Looking through crystals that contain bismuth for a set band gap

The task is to find, among 13 crystals that contain bismuth, one with a band gap of 3.197 eV, give or take 0.200 eV. Each candidate is calculated in turn with HSE06 in VASP. The geometries used here were relaxed in advance with PBE. The mean atomic mass of each candidate is known in advance, as the table shows:

| candidate | mean atomic mass (u) |
|---|---|
| Na3Bi (P6_3/mmc) | 69.49 |
| Cs2BiSbO4 (C2) | 82.57 |
| AlTlBi2O6 (P4/mmm) | 74.53 |
| LuTa2BiSe8 (Cm) | 114.80 |
| SnPbBi2O6 (R-3) | 83.99 |
| GaIn2BiO6 (R3) | 60.43 |
| LaScBi2O6 (R3) | 69.78 |
| NaZr2BiO6 (C2/m) | 51.04 |
| Bi8Te3Se3 (C2/m) | 163.68 |
| BaNaTiBiO6 (F-43m) | 51.32 |
| CsBi (P2_1/c) | 170.94 |
| AgBiSe2 (R-3m) | 118.70 |
| CaMg2Bi2 (P-3m1) | 101.33 |

Among crystals that contain bismuth, a higher mean atomic mass usually goes with a smaller band gap. The search uses this as a guide. We start with CsBi. The calculation gives 0.730 eV. This is below the target. A candidate with a lower mean atomic mass should help, and CaMg2Bi2 has one, at 101.33 u. Its result is 0.938 eV. The result falls short. We turn to a crystal with a lower mean atomic mass: NaZr2BiO6, at 51.04 u. Its result is 4.361 eV. A linear estimate from the last two results points to a mean atomic mass near 68.14 u. The closest remaining candidate is Na3Bi, with 69.49 u. Its result is 0.166 eV. The last two results define a straight line. It reaches the target at a mean atomic mass of roughly 56.16 u. GaIn2BiO6, at 60.43 u, is the nearest candidate left, and it gives 3.135 eV. That makes this crystal the answer. It took five runs to find it.